# Progress on finding the share of In replaced by La that gives ScIn3O6 (R3) the wanted mean nearest-neighbour distance

We have been determining, by calculation with optB88-vdW in SIESTA 5.4.2, which share of In replaced by La gives ScIn3O6 (R3) a mean nearest-neighbour distance of 2.162 Å to within 0.005 Å. The set of settings we were able to run comprises 0, 33.3, 66.7 and 100 % and nothing else.

We began at 0 % and obtained 2.129 Å.

Since the first result was too low and had come from a setting at the edge of the range, every remaining candidate lay on a single side of it. The search moved to 66.7 %, and this run gave 2.165 Å. That is close enough to the target of 2.162 Å, and no further runs were needed.